The aim is to identify the strain along [001] under uniaxial stress for which Ba3HfTi2O9 (Amm2) exhibits a mean nearest-neighbour distance of 2.133 Å within 0.001 Å. The calculations employ MACE-MPA-0 as implemented in MACE. Runs could be performed exclusively at -1, 0, +1 and +2 %, and no intermediate settings were considered.

The search starts at 0 % and returns 2.140 Å. The value lies above the target. To establish the direction of change, a second run at +2 % is made, giving 2.126 Å. A linear estimate from the last two runs gives about +1.0 %. The nearest setting that can be used is +1 %, yielding 2.133 Å. This value lies within the tolerance, and the search therefore ends after three runs.